The strain along [010] under uniaxial stress that gives HfPbO3 (Pbam) a chosen minimum direct gap

At what strain along [010] under uniaxial stress does HfPbO3 (Pbam) have a minimum direct gap of 2.743 eV, within 0.005 eV? PBE runs in VASP are used to find out. At -1, -0.5, 0, +0.5 and +1 % a run is possible, and at no other setting.

A first calculation at -0.5 % returns 2.763 eV. Above target. A second run at -1 % is needed to see the direction, and it gives 2.780 eV. The last two results, joined by a straight line, point to about +0.09 %. At 0 %, the closest setting, the value is 2.742 eV. That is within the tolerance of the target, so the search ends.